**Which strain along [110] under uniaxial stress gives GaAlP2 (P-4m2) the wanted volume per atom**

At which strain along [110] under uniaxial stress does the volume per atom of GaAlP2 (P-4m2) reach 20.292 Å³, within 0.007 Å³? This is answered with PET-OMAD-S calculations in UPET. Calculations can be carried out only at the following settings: -2.25, -1.5, -0.75 and 0 %.

The search starts at -0.75 %, which gives 20.248 Å³. So far the result is too low, and stretching a crystal usually gives it more volume. This points to 0 % as the next setting, which yields 20.294 Å³. This meets the target of 20.292 Å³ within the tolerance, and no further runs are needed after two runs.